Calculations with PBE in VASP were run on 10 films with (100) faces, one at a time, to find one whose work function reached 4.107 eV within 0.020 eV.

The mean nearest-neighbour distance of each candidate was already known from earlier calculations:

```
candidate        crystal structure   film  mean nearest-neighbour distance (Å)
CoIrRu2(100)                I4/mmm  3.7 Å                                2.441
Ni2SiGe(100)                Pmn2_1  8.5 Å                                2.295
NiSb2(100)                    Pnnm  5.2 Å                                2.454
Al5Ni(100)                    C2/m  6.7 Å                                2.674
WMoSi4(100)                   C2/m  7.8 Å                                2.548
ZrTiSi2Ge2(100)                 C2  4.4 Å                                2.507
AlCoAg(100)                   I4mm  5.8 Å                                2.470
Ti2CoNiSi2(100)             Pmn2_1  5.5 Å                                2.376
AlCoCu(100)                   I4mm  7.2 Å                                2.444
HfPtGe2(100)                Pmn2_1  5.8 Å                                2.611
```

The next candidate was chosen using earlier results for films with (100) faces, in which a larger mean nearest-neighbour distance mostly came with a smaller work function.

Run 1 was on AlCoAg(100). The work function came to 4.180 eV. Since the value was too high, the next candidate needed a larger mean nearest-neighbour distance. WMoSi4(100), at 2.548 Å, was run and gave 4.502 eV. The run on WMoSi4(100) did not follow the rule of thumb and took the result away from the target. Other factors besides the mean nearest-neighbour distance were at work. The search went on. To bring the value down toward the target, a larger mean nearest-neighbour distance was tried: Al5Ni(100), at 2.674 Å, which gave 4.105 eV. The value fell within the tolerance, so the search ended with this crystal.